Among 10 crystals of four elements, we seek one whose density is 6.14 g/cm³ within 0.30 g/cm³, calculating candidates one by one with PBE in SIESTA. Each candidate comes with a known mean atomic mass, listed here.

| candidate | structure | mean atomic mass (u) |
|---|---|---|
| In4Sb2AsP | Pm | 101.1 |
| Al5Ni2Pt2Ir | Cm | 83.5 |
| BaSrIrO4 | I4mm | 68.7 |
| Ga2In3BN6 | P3m1 | 48.2 |
| NiPt5SiGe2 | Pm | 134.2 |
| Li3PSe2S2 | P-42m | 34.2 |
| Ti2TaNbCo8 | R3m | 70.1 |
| HfTaNbC3 | P3m1 | 81.4 |
| YSc2InN4 | Cccm | 43.7 |
| Ba2LaTaO6 | Fm-3m | 69.1 |

Earlier results for crystals of four elements show that those with a higher mean atomic mass mostly have a higher density, and this guides the choice of candidates.

The first candidate is YSc2InN4, with a density of 5.66 g/cm³. A value that is too low calls for a higher mean atomic mass, so Ga2In3BN6, whose mean atomic mass is 48.2 u, is calculated next, giving 6.09 g/cm³. This crystal meets the target of 6.14 g/cm³, so the search ends after two runs.